Tuning the minimum optical phonon frequency of SnO2 (rutile) by varying the pressure

The task is to find the pressure at which SnO2 (rutile) has a minimum optical phonon frequency of 99.0 cm⁻¹, within 1.0 cm⁻¹. The calculations are carried out with PBEsol in VASP 6.6.1. Calculations can only be run at the following settings: 0, 1.5, 3 and 6 GPa.

The first run, at 6 GPa, gives 72.7 cm⁻¹. At the extreme setting the value is too low. With no setting further out to try, the search has to continue on the opposite side, and 1.5 GPa is the next candidate. Its result is 96.6 cm⁻¹. That moved the value the right way, though not far enough. Going further, to 0 GPa, gives 103.2 cm⁻¹. Between 0 GPa and 1.5 GPa the result passes through 99.0 cm⁻¹, but neither setting gives a value within the tolerance. The nearer one is 1.5 GPa, with 96.6 cm⁻¹. On a straight line between the two results, the target would sit at approximately 1.0 GPa.